**Locating the biaxial strain in the (0001) plane at which YSc2InO6 (R3) reaches a set volume per atom**

Using UPET with PET-OMAD-S, we vary the biaxial strain in the (0001) plane for YSc2InO6 (R3) until its volume per atom comes to 12.60 Å³, within 0.01 Å³. Runs are possible only at 0, +0.5, +1 and +1.5 %, so the answer is limited to these settings.

At 0 %, the first result is 12.43 Å³. The value so far is too low. Since stretching a crystal usually gives it more volume, the next run moves to +1 %. It gives 12.54 Å³. The straight line through the last two results meets the target at roughly +1.55 %. Running at the nearest setting, +1.5 %, gives 12.60 Å³. That meets the target of 12.60 Å³ within the tolerance. The search ends after three runs.